This section concerns the biaxial strain in the (001) plane needed for the in-plane stress of TiSi2 (Fddd) to reach -4.132 GPa, within a tolerance of 0.700 GPa. I ran PET-OMAD-S calculations in UPET at successive settings. Calculations can be carried out only at the following settings: -2.4, -1.2, +1.2 and +2.4 %.

My first run used +1.2 % and gave a value of 3.284 GPa. Given that more stretching needs more tensile stress, and that the value so far was too high, the appropriate next setting was -2.4 %. At this setting I found -8.072 GPa. A linear estimate from the last two runs places the target near -1.2 %. I therefore ran at -1.2 %, the closest setting available, and obtained -3.779 GPa. The result agrees with the target within the tolerance, and the search was complete after three runs.